To find the biaxial strain in the (0001) plane at which Ni5AuSn6 (R-3) attains a density of 9.60 g/cm³, within 0.01 g/cm³, we performed a series of PBEsol calculations with Quantum ESPRESSO. Since runs are possible only at -2.25, -1.5, -0.75 and 0 %, the answer is restricted to these values.

An initial calculation at 0 % yields 9.46 g/cm³. It is known that stretching a crystal usually lowers its density. As the current result was too low, this pointed to -0.75 % as the next setting, and the run there gave 9.53 g/cm³. From a linear estimate through the previous two runs, the target should lie at about -1.50 %. The closest setting that can be used is -1.5 %, and it gives 9.60 g/cm³. The result is thus within the tolerance, and the search concluded after three runs in total.